Finding the strain along [11-20] under uniaxial stress that gives AlGa2InSb4 (R3m) the wanted volume per atom

The task here is to find the strain along [11-20] under uniaxial stress at which AlGa2InSb4 (R3m) has a volume per atom of 29.405 Å³, allowing 0.020 Å³ either way. The calculations use LDA in CP2K. For this question, I am limited to -3, -2, -1 and 0 %.

The first run, at -3 %, gives 28.944 Å³. My result is too low at this point. Since stretching a crystal usually gives it more volume, the next setting should be -1 %. It gives 29.258 Å³. Fitting a straight line through the two latest runs, I estimate -0.1 %. At 0 %, the closest setting available, the value is 29.400 Å³. That meets the tolerance, and the search is complete.